**Searching among crystals that contain selenium for a given elastic constant C13**

Among 11 crystals that contain selenium, we seek one whose elastic constant C13 is 39.13 GPa, to within 0.70 GPa. Each candidate is calculated in turn with PBE+D3(BJ), using the unnamed plane-wave code. The table below lists the formation energy of the candidates, as obtained in earlier calculations.

```
candidate    structure  formation energy (eV/atom)
ZrHf2Te3Se3       P3m1                     -1.0815
Mo2TeSeS2          R3m                     -0.7097
In4Se3S            R3m                     -0.5020
Nb2Te3Se          P3m1                     -0.5241
Ti3SeS5           P3m1                     -1.3809
Mo2Te3Se          P3m1                     -0.3514
TaWSe3S           P3m1                     -0.7767
Ga3InSe4          P3m1                     -0.5235
ReSeS             P3m1                     -0.2584
W2Se3S           P-3m1                     -0.6531
PtSeS             P3m1                     -0.4188
```

For crystals that contain selenium, earlier results indicate that the elastic constant C13 is mostly higher where the formation energy is higher. The choice of candidate is guided accordingly. The first calculation, for Ti3SeS5, yields an elastic constant C13 of 13.18 GPa. Since the value is too low, the next candidate should have a higher formation energy. We choose PtSeS (-0.4188 eV/atom), which gives 38.93 GPa. The value is within the tolerance of the target, and this crystal is the one sought.